Pressure as a means of setting the band gap of Cs2AgBiBr6 (Fm-3m)

Using FLEUR at the PBE level, we search for the pressure at which the band gap of Cs2AgBiBr6 (Fm-3m) equals 1.118 eV within 0.010 eV. The geometries used here were obtained from an earlier relaxation with r2SCAN. In the present work, only the settings 0, 1.5, 3 and 6 GPa were accessible to calculation.

A first calculation is made at 1.5 GPa, giving 1.189 eV.

Because the value is too high and one run alone does not reveal which way to proceed, a second calculation at 3 GPa is carried out. It returns 1.116 eV.

The result agrees with the target of 1.118 eV within the tolerance, which concludes the search.